## Screening of crystals that contain cadmium for a prescribed mean nearest-neighbour distance

The mean nearest-neighbour distance is calculated with PBE+D3(BJ) in SIESTA for one candidate at a time, until one of 8 crystals that contain cadmium gives 2.626 Å within 0.020 Å.

Each candidate is listed below together with its known mean atomic mass.

| candidate | structure | mean atomic mass (u) |
|---|---|---|
| Cd7HgTe2S6 | P3m1 | 89.7 |
| CdSnO2 | Imma | 65.8 |
| CdHg5S6 | Pm | 109.0 |
| Zn3CdO4 | Cm | 46.6 |
| Cd3TeSeS | Cm | 96.0 |
| MgCdS10 | C2/m | 38.1 |
| Mg2Zn2Cd2SO5 | Cm | 43.0 |
| Cd4S3O | P-43m | 70.2 |

For crystals that contain cadmium, earlier calculations indicate that the mean nearest-neighbour distance is mostly larger where the mean atomic mass is higher. Candidates are selected with this in mind. The search starts with Cd4S3O, for which 2.358 Å is obtained. This is too low, so a crystal with a higher mean atomic mass is taken next: Cd3TeSeS, with 96.0 u. It gives 2.615 Å. With two runs made in total, this crystal is identified as the one sought.